Sc3Zn2AlO8 (R-3m): matching a target mean nearest-neighbour distance by varying the biaxial strain in the (0001) plane

The question was at which biaxial strain in the (0001) plane the mean nearest-neighbour distance of Sc3Zn2AlO8 (R-3m) reached 1.996 Å, within 0.001 Å. We answered it with PET-MAD-S 1.6 calculations in UPET. Runs were possible only at -1, 0, +1 and +2 %.

The search began at +1 %, which gave 1.990 Å.

We had a value that was too low. The physics was clear: stretching a crystal usually moves its atoms apart. So +2 % came next. Its result was 1.996 Å.

This lay within the tolerance of the target, so we stopped.